## Search for a specified density among crystals of three elements

Among 14 crystals of three elements, a crystal with a density of 5.4 g/cm³ within 0.3 g/cm³ is sought. The density is obtained for one candidate after another from PET-OMAD-S+D3(BJ) calculations in UPET.

The mean atomic masses of the candidates are known beforehand and are tabulated below.

| candidate | mean atomic mass (u) |
|---|---|
| HfGe3O8 (C2/m) | 44 |
| TiSn3O8 (I-42m) | 44 |
| NaCoO2 (R-3m) | 28 |
| Li5Cl2F3 (R-3m) | 16 |
| W3MoSe8 (Pmm2) | 107 |
| Hg3Te2Se (I-4m2) | 156 |
| W4TeSe7 (P3m1) | 118 |
| Si3GeO8 (P312) | 24 |
| CaTiO3 (cubic perovskite) | 27 |
| Hf3GeO8 (Immm) | 61 |
| ZrSi5N8 (Pm) | 25 |
| AlClO (Pmmn) | 26 |
| IrSbTe (Pca2_1) | 147 |
| In4Sb3As (P-43m) | 112 |

Within crystals of three elements, earlier results show a higher density for most of those with a higher mean atomic mass. This serves as a guide in choosing among the candidates.

Starting with IrSbTe, the calculation yields a density of 11.5 g/cm³.

To lower the result, the next crystal has a lower mean atomic mass: HfGe3O8, at 44 u. Its calculation gives 7.2 g/cm³.

With the result too high, a candidate with a lower mean atomic mass is selected, namely Li5Cl2F3 at 16 u. It yields 2.5 g/cm³.

Using a linear estimate from the last two results, the target corresponds to a mean atomic mass of about 33 u. NaCoO2 is closest with 28 u, and its calculation yields 5.2 g/cm³.

The search is therefore complete, with this crystal as the result after four runs.